Finding the share of As replaced by P that gives AlGaIn2As4 (Pmm2) a chosen longitudinal speed of sound

This search uses PET-OMat-S in UPET to find the share of As replaced by P at which AlGaIn2As4 (Pmm2) reaches a longitudinal speed of sound of 5.117 km/s within 0.050 km/s. Runs were not possible at arbitrary settings. We could use 0, 25, 50, 75 and 100 % and no others.

To start, we try 25 %, which gives 4.618 km/s.

The value is too low so far. Since one result says nothing about the direction, we try a second setting, 50 %, and obtain 4.870 km/s.

A linear estimate from the last two runs puts the target at roughly 75 %. The nearest setting available is 75 %, and the run there yields 5.141 km/s.

This meets the target within the tolerance, and the search stops here. All together, three runs were made.